Searching over the biaxial strain in the (001) plane for a target band gap in Ge4Se3S (Pm)

Here the aim is to adjust the biaxial strain in the (001) plane until the band gap of Ge4Se3S (Pm) comes within 0.050 eV of 1.112 eV. Each run is a calculation with GLLB-SC in GPAW. Before these calculations were made, the structures were relaxed with rev-vdW-DF2. It should be kept in mind that runs are possible at -3, -2, -1 and 0 % and at no other settings.

A first calculation is made at 0 %. The result is 1.435 eV.

Since the first run sat at the edge of the available settings and its value was too high, the remaining settings all lie on one side. Of these, −1 % is tried next and gives 1.141 eV.

This lies within the tolerance, and we stop the search at this point.